**Selecting from crystals that contain nitrogen by density**

Among 11 crystals that contain nitrogen, the search is for one with a density of 2.92 g/cm³ within 0.30 g/cm³, using PBE calculations in GPAW 26.7.0, one candidate at a time.

The following table gives the mean atomic mass of each candidate, which is already known.

```
candidate        mean atomic mass (u)
Ga3AlN4 (P3m1)                     37
HfCrCN (R3m)                       64
Li2CN2 (I4/mmm)                    11
B2PN (R3m)                         17
HfNb3N4 (Pm-3m)                    64
Ca2NF (P-3m1)                      28
AlGaInN3 (P3m1)                    42
Hf2SeN (Pmm2)                     112
ZrNb4N5 (Immm)                     53
TaNb4C2N3 (Pm)                     62
HfMoN2 (P-6)                       76
```

In earlier results for crystals that contain nitrogen, the density is mostly higher where the mean atomic mass is higher. This is used to choose the next candidate.

Starting with HfMoN2, the calculation gives 10.75 g/cm³.

The value lies above the target, so the search turns to a lower mean atomic mass and takes Li2CN2, at 11 u. This gives 1.48 g/cm³.

From a linear estimate through the last two results, the target lies near a mean atomic mass of 21 u. The closest remaining candidate is B2PN, at 17 u, which gives 3.11 g/cm³.

Its value matches the target of 2.92 g/cm³ within the tolerance, so the search ends here.